**Matching a wanted density in K6ZnSe4 (P6_3mc) by changing the biaxial strain in the (0001) plane**

The task is to find the biaxial strain in the (0001) plane at which K6ZnSe4 (P6_3mc) has a density of 2.83 g/cm³, within 0.01 g/cm³. I use PET-OMat-S calculations in UPET for it. Keep in mind that the setup allows -1.5, -0.75, 0, +0.75 and +1.5 % and nothing else.

At 0 %, the first run comes out at 2.79 g/cm³. At this point the result is too low, and stretching a crystal usually lowers its density. That points to -1.5 %, and the run there gives 2.83 g/cm³. This meets the target 2.83 g/cm³ within the tolerance, so no further runs are needed.